**Target maximum zone-centre phonon frequency without LO shift in crystals of space group Cmm2**

Using PET-OMat-S in UPET 0.3.1, the maximum zone-centre phonon frequency without LO shift is calculated for candidates from 12 crystals of space group Cmm2 in turn until one lies within 20 cm⁻¹ of 238 cm⁻¹.

The table lists the mean nearest-neighbour distance of each candidate, taken from earlier calculations.

```
candidate,mean nearest-neighbour distance (Å)
Ti2VGeO8,1.94
ZrTi2VO8,1.96
W2SiGeO8,1.89
TaNbAgMo3,2.77
Ta5W3,2.77
NbW2Mo3,2.74
Mg3Zn3Cd2Te8,2.75
MnCu3Se2S2,2.27
HfTi2VO8,1.96
TiIr2WO8,1.95
Mg3Zn3Cd2S8,2.43
Mg3Zn3Cd2Se8,2.55
```

The candidates are crystals of space group Cmm2. For such crystals of space group Cmm2, earlier results link a larger mean nearest-neighbour distance with a lower maximum zone-centre phonon frequency without LO shift in most cases. The choice relies on this link.

Starting with Mg3Zn3Cd2Se8, the result is 309 cm⁻¹. Above target. Next is Mg3Zn3Cd2Te8, chosen for its larger mean nearest-neighbour distance (2.75 Å), with the result 272 cm⁻¹. The result is too high, so the next candidate has a larger mean nearest-neighbour distance: TaNbAgMo3, at 2.77 Å. It gives 228 cm⁻¹. The result matches the target of 238 cm⁻¹ within the tolerance, so this crystal is the one sought.